## Which biaxial strain in the (0001) plane gives Zn2TeS (R3m) the wanted mean nearest-neighbour distance

Using VASP with PBEsol, runs for Zn2TeS (R3m) at different values of biaxial strain in the (0001) plane are made until the mean nearest-neighbour distance comes within 0.001 Å of 2.387 Å. Runs can be done at -1.6, -0.8, 0, +0.8 and +1.6 % only.

At +0.8 %, the first calculation returns 2.407 Å. Because stretching a crystal usually moves its atoms apart, a value that is too high means stepping toward −0.8 %. Result: 2.393 Å. A straight line through the last two runs reaches the target near −1.49 %. The nearest available setting is −1.6 %, which gives 2.387 Å. This meets the tolerance. Search finished.